The search covers 11 aluminium-doped crystals that contain oxygen. Target: a change in volume per atom of 2.66 %, within 0.30 %. Each candidate is calculated in turn, with PET-OMat-S in UPET. The distance to the site's neighbours of every candidate is known from earlier calculations. It is listed below.

| candidate | crystal structure | defect | mean distance to neighbours (Å) |
|---|---|---|---|
| CO2 | P3_121 | Al-doped, cell of 54 atoms | 1.706 |
| Ga2CoO4 | spinel | Al-doped, cell of 28 atoms | 1.836 |
| SiCO4 | C222_1 | Al-doped, cell of 24 atoms | 1.741 |
| K2ZrWO6 | P4/mmm | Al-doped, cell of 40 atoms | 2.024 |
| SnSiO4 | Cmmm | Al-doped, +1.5% biaxial strain in the (001) plane, cell of 24 atoms | 1.951 |
| Li6ZnO4 | P4_2/nmc | Al-doped, cell of 44 atoms | 1.821 |
| Ni2SiO4 | spinel | Al-doped, cell of 28 atoms | 1.805 |
| Mg2Zn3O5 | R3m | Al-doped, cell of 30 atoms | 1.817 |
| LiNbO3 | R3c | Al-doped, cell of 40 atoms | 1.947 |
| ZnSnO3 | C2/m | Al-doped, cell of 30 atoms | 1.990 |
| ZrTiO4 | Pmn2_1 | Al-doped, cell of 24 atoms | 1.882 |

Earlier results cover aluminium-doped crystals that contain oxygen. In these, the change in volume per atom is mostly smaller where the distance to the site's neighbours is larger. The search uses this as a guide.

Al-doped ZnSnO3 is calculated first. It gives -2.77 %. That is too low. The next candidate has a smaller distance to the site's neighbours: Al-doped Ga2CoO4, at 1.836 Å. It gives -1.15 %. This undershoots. The search turns to Al-doped SiCO4, whose distance to the site's neighbours is smaller at 1.741 Å. The result is 14.35 %. Fitting a straight line to the last two points gives a distance to the site's neighbours of about 1.813 Å. Al-doped Mg2Zn3O5, at 1.817 Å, is the nearest match left. It yields -0.31 %. Linear estimate for the distance to the site's neighbours: about 1.802 Å. Nearest remaining candidate: Al-doped Ni2SiO4, at 1.805 Å. Result: 0.95 %. The search ends without a match. Based on the results so far and the rule that guided the search, the wanted crystal should have a distance to the site's neighbours between 1.741 Å and 1.805 Å. No untried candidate falls in that range. The closest result was that of Al-doped Ni2SiO4, at 0.95 %.